Screening crystals that contain iridium for a target transverse speed of sound

Which of these 9 crystals that contain iridium has a transverse speed of sound of 3.51 km/s, within 0.03 km/s? We calculate the transverse speed of sound one candidate at a time, using HSE06 in the unnamed plane-wave code.

Known mean atomic mass for all candidates:

| candidate | structure | mean atomic mass (u) |
|---|---|---|
| IrRuO4 | I4_1md | 59.5 |
| HfMnIrGe | F-43m | 124.6 |
| Al4GaIr5 | P4/mmm | 113.9 |
| Ti2Co3Ir3 | R-3m | 106.1 |
| GaIrO4 | I4_1md | 54.3 |
| Ta2IrW | Heusler | 184.5 |
| IrSn | P6/mmm | 155.5 |
| AlNiCuIr | Pmmm | 85.4 |
| IrW | Pmma | 188.0 |

The choice follows a trend seen in earlier results. For crystals that contain iridium, those with a higher mean atomic mass mostly have a lower transverse speed of sound.

The first run is on IrW. It gives 3.09 km/s.

Too low. Next is a crystal with a lower mean atomic mass: HfMnIrGe, at 124.6 u. It gives 2.77 km/s.

HfMnIrGe breaks the rule of thumb. Its result is further from the target, so the mean atomic mass alone is not enough. The search continues. We need a higher value, so we choose IrRuO4 with its lower mean atomic mass of 59.5 u. It gives 3.52 km/s.

This crystal fits the target 3.51 km/s. The search ends here, after three runs.